For SnSe (rock salt), the share of Se replaced by S is sought at which the density comes to 5.41 g/cm³, with a tolerance of 0.05 g/cm³. Each run is a PBEsol calculation in VASP 6.6.1. Calculations are available only at 0, 25, 50, 75 and 100 %.

At 100 %, the starting point, the value is 5.30 g/cm³. A value that is too low at the extreme setting of the range leaves only one direction open. The search continued with 50 % and obtained 5.80 g/cm³. The target lies between the results at 50 % and 100 %, so the next run is made at 75 %, which lies between them. It gives 5.55 g/cm³. No available setting meets the tolerance. The results for 75 % and 100 %, which are neighbours, bracket the target of 5.41 g/cm³ without reaching it. Of the two, 100 % comes closest at 5.30 g/cm³. Linear interpolation places the target at about 89 %.